**The density of states near the Fermi level of films that contain titanium: a targeted search**

Calculations with PBE in GPAW are used to identify which of 11 films that contain titanium has a density of states near the Fermi level of 1.1 states/eV per atom, within 0.1 states/eV per atom. The candidates are treated one at a time. Values of the mean nearest-neighbour distance, known from earlier calculations, are tabulated below for all candidates.

```
candidate        crystal structure                     film  mean nearest-neighbour distance (Å)
TiSi(110)                rock salt                    5.4 Å                                 2.51
TiNbSi4(110)                  F222                    4.2 Å                                 2.51
Ti2C(001)                    Fd-3m                    8.6 Å                                 2.09
HfTiSi2Ge2(100)                 C2                    6.6 Å                                 2.63
Ti2AlCu(110)                  Pmmm                    7.0 Å                                 2.68
Ti2TaC3(010)                  Immm                    8.8 Å                                 2.13
TiCrO4(010)                   Cmmm                    6.5 Å                                 1.86
Ti9Mo2(10-10)                    –  14 Å, Mo at the surface                                 2.59
TiMoSi2Ge2(110)               F222                    4.2 Å                                 2.58
ZrTiSi2Ge2(110)               F222                    6.6 Å                                 2.53
Ti2CN(110)                  P4/mmm                    8.6 Å                                 2.08
```

Within films that contain titanium, earlier results show a higher density of states near the Fermi level mostly accompanying a larger mean nearest-neighbour distance, which guides the selection.

1. A first calculation for TiMoSi2Ge2(110) yields 0.5 states/eV per atom.
2. Since the value is too low, a candidate with a larger mean nearest-neighbour distance follows, namely Ti2AlCu(110) with 2.68 Å. The calculation gives 1.2 states/eV per atom.

This crystal is therefore the one sought, and the search ends.